# Finding the strain along [001] under uniaxial stress at which Li3PO4 (Pmn2_1) has the effective hole mass we want

Here is the question. At which strain along [001] under uniaxial stress does the effective hole mass of Li3PO4 (Pmn2_1) reach 3.30 mₑ, within 0.01 mₑ? We answer it with PBEsol calculations in GPAW 26.7.0 with local orbitals. Before these calculations, the crystal structures had been relaxed. The method for that was PBE. The catch is that runs exist for 0, +0.8, +1.6 and +2.4 % and for nothing in between.

The first run is at 0 %. It gives 3.23 mₑ. At the extreme setting used first, the computed value is too low. The remaining settings lie on a single side, and +0.8 % is taken next. It gives 3.30 mₑ. That result falls inside the tolerance. The search ends here, with two runs in total.